# Pressure and the lattice parameter a of SrLi2SiO4 (P3_121)

The task is to find the pressure at which the lattice parameter a of SrLi2SiO4 (P3_121) reaches 4.903 Å, within 0.010 Å. PET-OMat-S calculations in UPET provide the answer. The available runs cover 0, 5, 10 and 15 GPa and no settings in between.

The first run, at 0 GPa, gives 5.070 Å.

The current result is too high, and pressure usually shortens the lattice parameters. The search therefore tries 5 GPa next and obtains 4.979 Å.

A linear estimate from the last two results points to roughly 9.2 GPa, so the next run goes to 10 GPa, the closest available setting, and returns 4.907 Å.

That meets the target of 4.903 Å within the tolerance, and the search stops.